Goal: find the strain along [001] under uniaxial stress at which the mean nearest-neighbour distance of Si2C3 (I-4m2) equals 1.810 Å to within 0.001 Å. Method: r2SCAN calculations in VASP. Only the following settings can be used in a run: -2.4, -1.2, 0, +1.2 and +2.4 %.

Starting at +1.2 %, the calculation gives 1.820 Å.

At this point the result is too high. It is known that stretching a crystal usually moves its atoms apart. Applying this, the next setting is -1.2 %, and the run gives 1.813 Å.

A straight line through the last two runs reaches the target at about -2.2 %. The nearest available setting is -2.4 %, and it gives 1.810 Å.

The value is close enough to the target of 1.810 Å, so no further run is needed.